At what biaxial strain in its plane does the density of states near the Fermi level of FeI2 (single layer) reach 1.117 states/eV per atom, to within 0.004 states/eV per atom? We answer this with PBE calculations in FLEUR. Calculations are available only at 0, +0.5, +1 and +2 %, so the answer has to be one of these settings.

At 0 %, the starting point, the result is 1.073 states/eV per atom. The first run used a setting at the end of the available range, and its result was too low. Only settings on one side therefore remain, and the next to try is +0.5 %, which gives 1.096 states/eV per atom.

A linear estimate based on the last two results gives about +0.96 %. The closest setting available is +1 %, and there the result is 1.117 states/eV per atom. That is close enough to 1.117 states/eV per atom, and the search stops after three runs.